The question is at which biaxial strain in the (001) plane the band gap of LuTa2InO8 (P2) reaches 3.51 eV, within 0.01 eV. I answer it with PBEsol calculations in VASP. Runs are available only at -1.5, 0, +1.5 and +3 %.

My first setting was 0 %, which gives 3.54 eV.
The result lies above the target. To see which way the value moves, I made a second run at +3 %. It comes out at 3.46 eV.
The straight line through the last two results meets the target at about +1.1 %. At +1.5 %, the closest setting, the result is 3.51 eV.
That is within tolerance, so I stopped there.